The task is to find the strain along [100] under uniaxial stress at which Sr2TiNbO6 (P4/mmm) has a transverse strain of −0.19 %, within 0.03 %. The runs use PBE in VASP. Only the following settings are available: -1.6, -0.8, +0.8 and +1.6 %.

Run one is made at −1.6 % and gives 0.36 %.

The value so far is too high. Since a crystal that is stretched in one direction usually shrinks across it, the next setting is +0.8 %, which gives −0.17 %. This is within the tolerance, so the search ends here.